Here we have 15 crystals that contain germanium, and we look for one with a band gap of 6.143 eV, within 0.200 eV. The band gap is calculated for one candidate at a time with HSE06@PBE in GPAW. Before these calculations, the crystal structures had been relaxed with a different method, PBEsol.

Before we start, the table shows the known mean atomic mass of every candidate.

| candidate | mean atomic mass (u) |
|---|---|
| Li8SiGeO8 (Amm2) | 16 |
| CaMgGe2O6 (R-3) | 31 |
| MgGeO2 (R-3m) | 32 |
| CaLi2GeO4 (I-42m) | 24 |
| Zr2SiGeO8 (Cmmm) | 34 |
| Y2SiGeO7 (Cm) | 36 |
| SiGeN2O (Cc) | 29 |
| Ge3SnSe8 (P-4) | 81 |
| Ge3SnO8 (C222) | 39 |
| SiGeO4 (P2_12_12) | 27 |
| SiGeSn2O8 (P3) | 39 |
| GeSiC2 (P31m) | 31 |
| Si7Ge9 (Pm) | 53 |
| CsRbGe2Cl6 (Pm) | 58 |
| Sr2Ca2SiGe (Pmn2_1) | 59 |

Here is a helpful pattern from earlier results: among crystals that contain germanium, the band gap mostly falls as the mean atomic mass rises. So we let the mean atomic mass guide our choice.

We start with SiGeN2O. Its band gap comes out as 5.401 eV.

We are below the target, which points to a lower mean atomic mass. The next candidate is CaLi2GeO4, with a mean atomic mass of 24 u, and it gives 6.111 eV.

We have found our crystal, so the search is finished.